**Finding a given density within crystals that contain titanium**

Among 10 crystals that contain titanium, one with a density of 6.6 g/cm³, within 0.2 g/cm³, is sought. Each candidate gets a separate PBEsol calculation in the unnamed code. The mean atomic mass is already known for every candidate:

```
candidate           mean atomic mass (u)
TiMnB (Fmmm)                        37.9
Ti2Pb3O7 (I4/mmm)                   69.1
Ti3Ru2W (P4/mmm)                    88.3
Ti2Co3Pt3 (R-3m)                   107.2
SrTi2PbO6 (Pmm2)                    48.7
TiSiO4 (P2_1/c)                     23.3
HfTi2VO8 (P2)                       37.8
HfTi2NbN4 (P4/mmm)                  52.9
TiTa2Si6 (C222)                     64.3
TiAs (NiAs type)                    61.4
```

Within crystals that contain titanium, earlier results indicate that the density is mostly higher where the mean atomic mass is higher. This guides which candidate comes next.

The search starts with TiMnB, which gives 6.3 g/cm³. The value falls short of the target, which points to a higher mean atomic mass. SrTi2PbO6, with 48.7 u, gives 6.7 g/cm³. That matches the target of 6.6 g/cm³, so this is the crystal sought. The search ends after two runs.